Tuning the density of ZnHg4Se5 (R3m) through the biaxial strain in the (0001) plane

To find where the density of ZnHg4Se5 (R3m) equals 7.612 g/cm³ within 0.009 g/cm³, we vary the biaxial strain in the (0001) plane and calculate each setting with PBEsol in VASP 6.6.1. We compute this quantity only at -1, -0.5, 0, +0.5 and +1 %.

A first calculation at 0 % gives 7.584 g/cm³.

The value so far is too low. Since stretching a crystal usually lowers its density, the next run uses -0.5 %, which gives 7.627 g/cm³.

No setting meets the tolerance. The target of 7.612 g/cm³ lies between the results for the neighbouring settings -0.5 % and 0 %, but neither falls close enough. The closest is -0.5 %, with 7.627 g/cm³, and a straight line between the two results reaches the target at about -0.33 %.